## Screening of crystals of four elements for a given band gap

Which of 10 crystals of four elements has a band gap of 0.663 eV, within 0.100 eV? Band gap is calculated for one candidate at a time with HSE06 in VASP 6.6.1. Input structures: relaxed with PBE+D3(BJ).

Each candidate is listed with its known mean atomic mass.

| candidate | structure | mean atomic mass (u) |
|---|---|---|
| SrGeCO | P3m1 | 47 |
| AuAsP2Se7 | C2 | 81 |
| GaInTeSe | P-6m2 | 98 |
| Nb3WSe4S4 | P1 | 76 |
| MgZnH4O4 | C2/m | 16 |
| SiSnSe2S2 | Pm | 61 |
| VInN2Cl2 | Cm | 44 |
| ZrHfTiTe6 | R3 | 120 |
| WMoTe2S2 | Cm | 100 |
| GaInTeS | R3m | 86 |

Among crystals of four elements, a higher mean atomic mass has mostly gone with a smaller band gap in earlier results, and the search uses this. Candidate 1: VInN2Cl2, result 2.728 eV. Since the value is above the target, GaInTeS is chosen for its higher mean atomic mass (86 u). Result: 0.713 eV. This is the crystal being searched for, and the search ends.